### Identification of a crystal with a specified minimum direct gap among crystals that contain indium

The task was to find which of 9 crystals that contain indium has a minimum direct gap of 1.1 eV, within 0.1 eV. The minimum direct gap was calculated for one candidate at a time with HSE06 in the unnamed code. The table below records the volume per atom of each candidate, as obtained in earlier calculations.

\begin{tabular}{lrr}
\hline
candidate & structure & volume per atom (Å³) \\
\hline
AlIn5As3P3 & P3m1 & 26.10 \\
InAgO2 & R-3m & 14.81 \\
AlIn3As4 & P3m1 & 27.03 \\
InCu2BS4 & I-4 & 17.70 \\
AlIn3P4 & P3m1 & 24.33 \\
Al2In3P5 & R3m & 23.54 \\
AlIn3Sb4 & P3m1 & 33.57 \\
La2AlInO6 & R-3 & 12.38 \\
GaInCu2S4 & I-4 & 20.23 \\
\hline
\end{tabular}

Earlier results for crystals that contain indium showed that those with a larger volume per atom mostly had a smaller minimum direct gap. This trend was used to choose the next candidate. AlIn3As4 was calculated first. Its minimum direct gap came out at 0.8 eV. With the result too low, the search moved to a smaller volume per atom: AlIn5As3P3 (26.10 Å³), which gave 1.1 eV. This crystal fulfilled the target, 1.1 eV, and the search ended after two runs.